# Finding a crystal among crystals that contain gallium that has the wanted mean nearest-neighbour distance

This entry follows a search through 11 crystals that contain gallium for a mean nearest-neighbour distance of 2.5297 Å, within 0.0100 Å. Each candidate is calculated in turn with PBEsol, using GPAW 26.7.0. The table below gives the known mean atomic mass of each candidate.

| candidate | structure | mean atomic mass (u) |
|---|---|---|
| SrTiGa4 | P6/mmm | 69 |
| Al2Ga2PdGe | R3m | 62 |
| Cs3GaCl6 | Fm-3m | 68 |
| GaCuF4 | R-3m | 35 |
| AlGaNi6 | P4/mmm | 56 |
| AlGa2P3 | Cmc2_1 | 43 |
| GaPd2 | P-62m | 94 |
| Ga2FePt | P4/mmm | 98 |
| Ga2In2BiAs3 | P3m1 | 100 |
| Al2GaP3 | Cmc2_1 | 36 |
| Ti5Ga4 | P6_3/mcm | 58 |

The choice is guided by earlier results for crystals that contain gallium, where the mean nearest-neighbour distance is mostly larger when the mean atomic mass is higher.

1. We start with Al2GaP3, which gives 2.3675 Å.
2. The result is below the target, so the next candidate should have a higher mean atomic mass. AlGaNi6, with 56 u, comes out at 2.4929 Å.
3. The last two results, joined by a straight line, point to a mean atomic mass near 62 u. Of the remaining crystals, Al2Ga2PdGe fits best (62 u). Its result is 2.5288 Å.

So this is the crystal we were looking for.